Searching crystals of three elements for a specified bulk modulus

This search looks for a crystal with a bulk modulus of 118.70 GPa, within 4.00 GPa, among 11 crystals of three elements. Each candidate is calculated separately with PBEsol as implemented in GPAW. For each candidate, the volume per atom from earlier calculations is given in the following table.

| candidate | structure | volume per atom (Å³) |
|---|---|---|
| SiSn3O8 | R-3 | 10.08 |
| TiTaSi2 | R-3m | 16.31 |
| ZnSnSb2 | I-42d | 30.82 |
| KMgF3 | cubic perovskite | 12.63 |
| Zr2N2O | I4/mmm | 17.40 |
| Mg2CdAu | Heusler | 18.47 |
| LiGa2Au | Heusler | 15.72 |
| LiGa2Co | Heusler | 12.33 |
| In2BiTe3 | P-3m1 | 30.73 |
| In3As2P | P3m1 | 27.12 |
| BeCuS2 | P-4m2 | 15.54 |

For crystals of three elements, earlier results indicate that the bulk modulus is mostly lower where the volume per atom is larger. This trend is used to select the next candidate.

The first candidate is SiSn3O8, with a calculated bulk modulus of 236.59 GPa. This is above the target, so a crystal with a larger volume per atom is taken next: In3As2P, with a volume per atom of 27.12 Å³. It gives 60.25 GPa. As the result lies below the target, Mg2CdAu is chosen next for its smaller volume per atom of 18.47 Å³. It yields 72.59 GPa. The result is too low. The next candidate therefore has a smaller volume per atom: KMgF3, at 12.63 Å³, which gives 73.46 GPa. Since the value falls short of the target, the search moves to a smaller volume per atom and takes LiGa2Co (12.33 Å³). Its result is 119.68 GPa. The value is within the tolerance of the target, so this is the crystal that was looked for, and five runs were needed.